The question is which pressure gives Li2HfF6 (P-31m) a volume per atom of 10.39 Å³, within 0.07 Å³. Runs at several settings with HISS+SOC in the unnamed code answer it. For reference, the available settings are 0, 3, 6 and 9 GPa, and no others.

A first run is made at 3 GPa. The result is 10.53 Å³. The value so far is too high. Since pressure lowers the volume per atom, the next run moves to 9 GPa, which gives 9.87 Å³.

The target lies between the results at 3 GPa and 9 GPa, so the next run is at 6 GPa, between the two. It gives 10.17 Å³. No setting meets the target of 10.39 Å³. The neighbouring settings 3 GPa and 6 GPa give results on either side of it, and both fall outside the tolerance. Of these, 3 GPa comes closest at 10.53 Å³. Interpolating linearly, the target would be reached at about 4.2 GPa.

The following table gathers these runs in the sequence in which they were performed.

```
pressure (GPa)  volume per atom (Å³)
3                              10.53
9                               9.87
6                              10.17
```